## Tuning the lattice parameter c of MnSnO3 (R-3) by pressure

Task: find the pressure at which the lattice parameter c of MnSnO3 (R-3) reaches 14.280 Å, within 0.020 Å. Calculations with rigid-ion Morse in LAMMPS 22 Jul 2025 answer this. Runs are possible only at 0, 2.5, 5 and 7.5 GPa.

At 0 GPa, the result is 14.642 Å. The current value is too high, and pressure usually shortens the lattice parameters. The search therefore moves to 5 GPa. The result there is 14.397 Å. A straight-line estimate gives about 7.4 GPa. The nearest setting, 7.5 GPa, yields 14.293 Å. That meets the target within the tolerance. The search stops here after three runs.

The following table summarizes each run in the sequence in which it was carried out.

| pressure (GPa) | c (Å) |
|---|---|
| 0 | 14.642 |
| 5 | 14.397 |
| 7.5 | 14.293 |